Tuning the strain along the line at right angles to a shortest lattice vector under uniaxial stress to reach a chosen minimum direct gap for Cu2WS4 (single layer)

Task: find the strain along the line at right angles to a shortest lattice vector under uniaxial stress that gave Cu2WS4 (single layer) a minimum direct gap of 1.951 eV, to within 0.008 eV. The calculations were done with PBEsol in VASP 6.6.1. Runs could be carried out only at 0, +1, +2 and +4 %, so the search was restricted to these settings.

Starting at 0 %, we found 2.012 eV. With the first run at the end of the available range and its result too high, every remaining candidate lay on one side. We took +1 % next and obtained 1.983 eV. Drawing a straight line through the last two results, we estimated the target at about +2.1 %. We ran at +2 %, the nearest available setting, and obtained 1.946 eV. The result was close enough to 1.951 eV, within the tolerance, and the search stopped here.